For a set of 10 films with (100) faces, a candidate with an ionisation energy of 5.87 eV, within 0.10 eV, was sought. The calculations were performed with GPAW and PBE0@PBE, one candidate at a time. The atomic positions and cell parameters had been optimized with r2SCAN before these calculations were performed.

Earlier calculations provide the band gap for every candidate. These values are given below.

```
candidate     crystal structure             film  band gap (eV)
BPS4(100)                   I-4            7.9 Å          3.677
LaLuO3(100)              P2_1/m           11.9 Å          5.648
SnSiO4(100)             P-42_1m            9.1 Å          4.600
ZnCdTe2(100)             Pmn2_1            9.0 Å          3.225
SiGe(100)                  Ama2  5.9 Å, H-capped          2.757
SiO2(100)              P4_12_12           10.1 Å          5.143
Pb2SeS(100)              Pmn2_1            4.3 Å          2.938
Zn5SeS4(100)               Imm2            3.8 Å          4.630
SiGeO4(100)                Cmmm           15.3 Å          5.648
InI(100)                   Cmcm            9.5 Å          2.950
```

Among films with (100) faces, a larger band gap has been found in earlier results to go mostly with a higher ionisation energy, and the selection was guided accordingly.

For SnSiO4(100), the first candidate, the ionisation energy was calculated as 9.10 eV. This result is too high, so a crystal with a smaller band gap was chosen next: Pb2SeS(100), whose band gap is 2.938 eV. It gave 5.61 eV. Fitting a straight line to the last two results pointed to a band gap of about 3.062 eV. Next was InI(100), with 2.950 eV, the nearest available. Result: 5.91 eV. With this value, the crystal sought was found, and no further candidates were examined.